Screening crystals that contain molybdenum for a target density

Aim: a crystal among 11 crystals that contain molybdenum with a density of 8.616 g/cm³, within 0.200 g/cm³. Method: MS-B86bl in VASP, one candidate at a time. The mean atomic mass is already known for each candidate:

| candidate | structure | mean atomic mass (u) |
|---|---|---|
| TaNb2Mo3 | P4/mmm | 109.10 |
| TaMoC2 | P4/mmm | 75.23 |
| NbMo2Si6 | C222 | 50.37 |
| TaMo3C4 | Pm-3m | 64.61 |
| Ta3MoC4 | Pm-3m | 85.86 |
| W5Mo4 | P-3m1 | 144.78 |
| Fe3Mo | Cu3Au type | 65.87 |
| Ti2TaMo3 | P4/mmm | 94.09 |
| TaW2Mo3 | P4/mmm | 139.41 |
| WMo | Fd-3m | 139.90 |
| HfTaMoC3 | Imm2 | 81.90 |

For crystals that contain molybdenum, earlier results show the mean atomic mass and the density mostly rising together: a higher mean atomic mass, a higher density. I choose the candidates with this in mind.

1. For the first candidate, TaMoC2, the result is 11.652 g/cm³.
2. Since the result exceeds the target, I choose NbMo2Si6, with a lower mean atomic mass of 50.37 u. It yields 6.094 g/cm³.
3. The linear estimate points to a mean atomic mass of about 61.65 u. I take TaMo3C4, whose mean atomic mass of 64.61 u is nearest among the remaining ones, and get 10.184 g/cm³.

I stopped the search after three runs. The results and the search rule point to a mean atomic mass between 50.37 u and 64.61 u for a crystal with a value near 8.616 g/cm³, yet no candidate I have not yet computed lies in this interval. Of the crystals computed, TaMo3C4 came closest, with 10.184 g/cm³.